# Selection of a crystal with a target density from crystals of space group Cmcm

Which of 14 crystals of space group Cmcm has a density of 4.01 g/cm³, within 0.09 g/cm³? The candidates are calculated one by one with rigid-ion Morse in LAMMPS 22 Jul 2025.

Prior to the search, the mean atomic mass of each candidate is known. These values are given below.

| candidate | mean atomic mass (u) |
|---|---|
| CaSn2O5 | 44.69 |
| Ba2ZrTiO6 | 50.97 |
| SrCaTi2O6 | 31.94 |
| BaCaZr2O6 | 45.59 |
| Al2SnO5 | 31.58 |
| NiO | 37.35 |
| Sr3Sn2O7 | 51.02 |
| MgAl2O4 | 20.32 |
| MgGeO3 | 28.99 |
| Al2O3 | 20.39 |
| ZnGe2O5 | 36.33 |
| TiFe2O5 | 29.94 |
| BaZnO2 | 58.68 |
| MgZr2O5 | 35.84 |

For crystals of space group Cmcm, earlier results indicate that the density is mostly higher where the mean atomic mass is higher. The choice of the next candidate follows this. The search begins with BaZnO2, which gives 6.29 g/cm³. With the value too high, MgGeO3 is chosen next for its lower mean atomic mass of 28.99 u. Its result is 5.12 g/cm³. As the value exceeds the target, the next candidate is chosen with a lower mean atomic mass. This is MgAl2O4 (20.32 u), which yields 3.97 g/cm³. This identifies the crystal sought, after three runs.